# Search over biaxial strain in the (0001) plane for a set volume per atom of Si3N4 (P31c)

Target: a volume per atom of 10.583 Å³ for Si3N4 (P31c), within 0.020 Å³. To get there, the biaxial strain in the (0001) plane is changed and each run is calculated in UPET 0.3.1 with PET-OMat-S. We can set up runs at -1, -0.5, 0, +0.5 and +1 % and at no other setting.

Beginning with -1 %, the value comes out at 10.513 Å³. So far the value is too low. Known from physics: stretching a crystal usually gives it more volume. Next run uses 0 % and gives 10.668 Å³. The last two runs, joined by a straight line, put the target near -0.55 %. Next is -0.5 %, the nearest available, with 10.589 Å³. That is within the tolerance of the target, so the search stops here.